I looked for the strain along [0001] under uniaxial stress that brings the band gap of Mg4SiGeO8 (P3m1) to 5.912 eV, within 0.010 eV, using HSE06@PBE in GPAW. For the geometries, I used structures that had already been relaxed with r2SCAN, a different method. Runs are limited to -1.6, -0.8, 0, +0.8 and +1.6 %, and no other settings are available.

The first run, at -0.8 %, gives 5.968 eV.
That's too high, and from one run there's no telling which way to go, so the second run is at 0 %. It gives 5.914 eV.
Good enough, as it's inside the tolerance, and the search ends there.